### Finding the right pressure for a chosen density in BaTiO3 (Amm2)

For BaTiO3 (Amm2), the aim is a density of 6.23 g/cm³, within 0.02 g/cm³. The question is what pressure gets there, and PBEsol calculations in VASP answer it. Runs are possible at 0, 2.5, 5 and 10 GPa, and at no other settings.

At 0 GPa, the starting point, the result is 6.11 g/cm³. The result so far is too low, and physics points the way: pressure raises the density. Moving accordingly to 5 GPa gives 6.32 g/cm³. Going by a straight line through the last two runs, the target should be near 2.9 GPa. The nearest setting, 2.5 GPa, produces 6.22 g/cm³. With that, the target of 6.23 g/cm³ is met within the tolerance after three runs.